Calculations with GFN1-xTB in tblite are used to find a suitable strain along [001] under uniaxial stress for Si3Ge (Cm). The target is a transverse strain of 0.3 %. The tolerance is 0.1 %. Only the settings -2, -1, +1 and +2 % are available for runs.

The first run is at +1 %. It gives −0.2 %. The current value is too low. It is known that a crystal that is stretched in one direction usually shrinks across it. The search therefore moves to −2 %, which gives 0.5 %. A straight line through the last two runs reaches the target at about −1.1 %. The nearest available setting is −1 %. The run at −1 % gives 0.2 %. This meets the tolerance. The workflow ends the search.

The runs described above are listed below in chronological order.

| strain (%) | transverse strain (%) |
|---|---|
| 1 | −0.2 |
| −2 | 0.5 |
| −1 | 0.2 |